We are looking for a shear modulus of 20 GPa, within 3 GPa, among 8 crystals of three elements. The shear modulus is calculated for one crystal at a time, with PET-OMat-S in UPET. We start from the volume per atom of the candidates, which earlier calculations provide:

| candidate | structure | volume per atom (Å³) |
|---|---|---|
| Ni3PdSi2 | P-3m1 | 11.85 |
| CoNiPt | P2/m | 12.62 |
| TiTaSi2 | Pmm2 | 15.42 |
| Zn3Te2Se | Imm2 | 27.50 |
| IrRu3Si4 | Pm | 13.73 |
| TaCrN2 | P-6 | 10.29 |
| CaZnSn2 | P4/mmm | 24.68 |
| Ti2RuMo | Heusler | 15.19 |

Among crystals of three elements, a larger volume per atom has mostly gone with a lower shear modulus in earlier results, which tells us where to look.

First up is Ti2RuMo, with a result of 57 GPa. Since the result exceeds the target, the next candidate has a larger volume per atom. This is CaZnSn2 (24.68 Å³), which gives 19 GPa. So this crystal is the one we were looking for.